### A chosen lattice parameter a for Ti3VW2N6 (Amm2), reached by varying the pressure

At which pressure does the lattice parameter a of Ti3VW2N6 (Amm2) reach 5.322 Å, within 0.002 Å? Calculations with PET-OMat-S in UPET should answer this. The available settings are 0, 2, 4 and 6 GPa, and no others.

A first run at 4 GPa comes out at 5.333 Å. The value so far is too high. Since pressure usually shortens the lattice parameters, the next setting to try is 6 GPa. It gives 5.323 Å. With 5.323 Å at 6 GPa, the target is met after two runs.